The aim is to find the pressure at which AlGaIn2N4 (P3m1) has a band gap of 1.39 eV, to within 0.02 eV. Each trial setting is calculated with G0W0@PBE using VASP. Before these calculations, all structures were relaxed with a different method, PBE. Runs are available at 0, 6, 9 and 12 GPa and at no other settings.

At 0 GPa, the starting point, the calculation yields 1.11 eV. With the starting setting at the edge of what is available and its result below the target, the search can only proceed in one direction. It moves to 6 GPa, where the calculation returns 1.30 eV. A straight line through the last two runs reaches the target at about 8.8 GPa. The nearest available setting is 9 GPa, which gives 1.39 eV. The result is close enough to the target of 1.39 eV, and no further runs are needed.

For reference, the runs are listed below in the order in which they were made.

```
pressure (GPa)  band gap (eV)
0                        1.11
6                        1.30
9                        1.39
```